Which pressure brings the density of Na3Y3Se5S (Cm) to 4.51 g/cm³, within 0.02 g/cm³? PBEsol calculations in Quantum ESPRESSO are made at several settings to find out. Runs are available only at 0, 1, 2 and 4 GPa.

The search starts at 1 GPa, which gives 4.41 g/cm³.

So far the value was too low. The next setting, 4 GPa, lies on the side indicated by the fact that pressure raises the density. Its result was 4.67 g/cm³.

A straight line through the last two runs reaches the target at about 2.2 GPa. The nearest available setting, 2 GPa, gives 4.51 g/cm³.

The value is close enough to the target, so no further run is needed. The search took three runs.

The following table gives every run described above, in order of execution.

| pressure (GPa) | density (g/cm³) |
|---|---|
| 1 | 4.41 |
| 4 | 4.67 |
| 2 | 4.51 |